Which of 9 crystals of space group P3m1 that contain lead has a shear modulus of 33.1 GPa, within 3.0 GPa? Candidates were calculated one at a time with PBE in the unnamed code. The table below lists the mean nearest-neighbour distance of each candidate, taken from earlier calculations.

| candidate | mean nearest-neighbour distance (Å) |
|---|---|
| Sn2PbTe2Se | 3.111 |
| SiPb3Se | 2.883 |
| Si2SnPb5 | 2.755 |
| SiPbC2 | 1.987 |
| Ge2Pb3C | 2.556 |
| Si2Ge2PbC | 2.289 |
| Si3PbC4 | 1.924 |
| Si2Pb | 2.530 |
| GePbC2 | 2.067 |

For crystals of space group P3m1 that contain lead, a larger mean nearest-neighbour distance had mostly gone with a lower shear modulus in earlier results, and this was used to decide which candidate to try. The calculation for SiPbC2, taken first, gave 92.7 GPa. The result was too high. Next came Ge2Pb3C, with a larger mean nearest-neighbour distance of 2.556 Å, which gave 18.0 GPa. By a straight line through the last two points, the target lay at a mean nearest-neighbour distance of about 2.441 Å. Among the remaining candidates Si2Pb was nearest (2.530 Å) and gave 31.0 GPa. That result was within the tolerance, and the search among the crystals ended with this one.